### Selecting among films with (11-20) faces by their ionisation energy

Using LDA in SIESTA, we went through 14 films with (11-20) faces one candidate at a time, looking for one with an ionisation energy of 5.579 eV, within 0.070 eV. We used structures that had previously been relaxed with PBE.

The following table collects the band gap for each candidate, as obtained in earlier calculations.

<table>
<tr><th>candidate</th><th>crystal structure</th><th>film</th><th>band gap (eV)</th></tr>
<tr><td>Ga5As4P(11-20)</td><td>R3m</td><td>4.0 Å</td><td>1.63</td></tr>
<tr><td>Al3SbAs2(11-20)</td><td>P3m1</td><td>8.3 Å</td><td>0.93</td></tr>
<tr><td>MgO(11-20)</td><td>P6_3/mmc</td><td>5.3 Å</td><td>3.10</td></tr>
<tr><td>AlBN2(11-20)</td><td>R3m</td><td>8.6 Å</td><td>2.32</td></tr>
<tr><td>YAlO3(11-20)</td><td>–</td><td>11 Å, O at the surface</td><td>3.95</td></tr>
<tr><td>SnPbSeS(11-20)</td><td>R3m</td><td>8.5 Å</td><td>1.00</td></tr>
<tr><td>Al5As2P3(11-20)</td><td>R3m</td><td>7.9 Å</td><td>1.23</td></tr>
<tr><td>Si2Ge5C3(11-20)</td><td>R3m</td><td>6.9 Å</td><td>0.17</td></tr>
<tr><td>InAlSb2(11-20)</td><td>R3m</td><td>9.1 Å</td><td>0.88</td></tr>
<tr><td>CaCN2(11-20)</td><td>R-3m</td><td>5.6 Å</td><td>2.73</td></tr>
<tr><td>Ga3InSb4(11-20)</td><td>R3m</td><td>6.7 Å</td><td>0.16</td></tr>
<tr><td>MgCdTe2(11-20)</td><td>P3m1</td><td>4.6 Å</td><td>2.69</td></tr>
<tr><td>Sc3AlN4(11-20)</td><td>R-3m</td><td>6.3 Å</td><td>1.05</td></tr>
<tr><td>Ga2SbAs(11-20)</td><td>R3m</td><td>6.4 Å</td><td>0.18</td></tr>
</table>

For films with (11-20) faces, earlier results indicate that the ionisation energy is mostly higher where the band gap is larger. We rely on this when choosing candidates.

1. First in line is SnPbSeS(11-20). Its ionisation energy is 4.680 eV.
2. This is too low, so we turn to a crystal with a larger band gap: AlBN2(11-20), whose band gap is 2.32 eV. It gives 5.308 eV.
3. Drawing a straight line through the last two points, we expect the target at a band gap of roughly 2.89 eV. CaCN2(11-20), at 2.73 eV, is the nearest of those remaining and gives 4.196 eV.
4. The result for CaCN2(11-20) moved away from the target, against the rule of thumb, so the band gap is not all that matters here. We continue the search. Since the value is too low, the next candidate should have a larger band gap. We chose YAlO3(11-20), with 3.95 eV, and found 6.722 eV.
5. A linear estimate from the two latest results points to a band gap around 3.40 eV, and MgO(11-20) (3.10 eV) is the nearest candidate still left. It gives 5.531 eV.

The result falls within the tolerance, so this is the crystal the search was after.